Goal: among 10 crystals of four elements, a crystal with a formation energy of -1.357 eV/atom (within 0.100 eV/atom). Each candidate was run singly with PBE in Quantum ESPRESSO. Candidates, with their mean atomic mass already known:

```
candidate   structure  mean atomic mass (u)
LaLuAl2O6         R32                  46.4
InAg9SnBi        P3m1                 117.8
Cr4FeCoB4        P4/m                  36.6
Rb8NbGaO8        C2/m                  54.1
K2CdAu4S4        Ibam                 100.6
Ti2TaCo8W        P3m1                  77.7
Zr2TiSiO8        Cmm2                  32.2
Hf2TiSnO8       P-42m                  54.3
Sr2MnReSb4      I-4m2                 112.9
BaSrCl2F2        Imma                  55.6
```

Previous results for crystals of four elements had shown that the formation energy was mostly higher where the mean atomic mass was higher. This was used to pick candidates.

The search began with InAg9SnBi. Result: 0.015 eV/atom.

To bring the value down toward the target, a lower mean atomic mass was tried: Ti2TaCo8W, at 77.7 u, which gave -0.173 eV/atom.

Above target, so the search went to Rb8NbGaO8, whose mean atomic mass of 54.1 u is lower. Result: -1.410 eV/atom.

That matched the target of -1.357 eV/atom within the tolerance, and the search among crystals stopped here.